### Search over share of Rh replaced by Al for the target Young's modulus of ScRh3 (Cu3Au type)

At what share of Rh replaced by Al does the Young's modulus of ScRh3 (Cu3Au type) reach 162.76 GPa, within 4.00 GPa? Calculations with PET-OMAD-S in UPET 0.3.1 were used to find out. Calculations are available only at the following settings: 0, 33.3, 83.3 and 100 %.

The search begins at 0 %, which gives 215.91 GPa. The first run sat at one end of the available settings and its value came out too high. That leaves only the settings on one side, so the next run uses 33.3 %, which gives 201.71 GPa. Still short of the target, though in the right direction. A run further along, at 100 %, yields 149.05 GPa. A straight-line estimate through the last two runs lands at about 83 %. Since 83.3 % is the nearest available setting, that was run next, giving 171.44 GPa. Neither 83.3 % nor 100 % gives a result within the tolerance, although these two neighbours enclose the target of 162.76 GPa. A straight line between their results reaches the target near 90 %. The best available setting is 83.3 %, which gives 171.44 GPa.